In this section I look for the biaxial strain in its plane that brings the ionisation energy of GaIn3Se3S (single layer) to 6.04 eV, within 0.01 eV, with calculations done in VASP at the PBE level. Before these calculations, the structures of the crystals had been relaxed with a different method, PBEsol. Only the settings -0.75, 0, +0.75 and +1.5 % were available for the runs.

The search begins at 0 %, where the result is 6.02 eV. Because the value is too low and the direction is not yet known, the next run was made at +1.5 %, and it gives 5.94 eV. The previous step went the wrong way, and so the next run at -0.75 %, on the other side, gives 6.05 eV. That is within the tolerance, so this run concluded the search. If one interpolates between the runs, the value of exactly 6.04 eV would lie at about -0.500 %.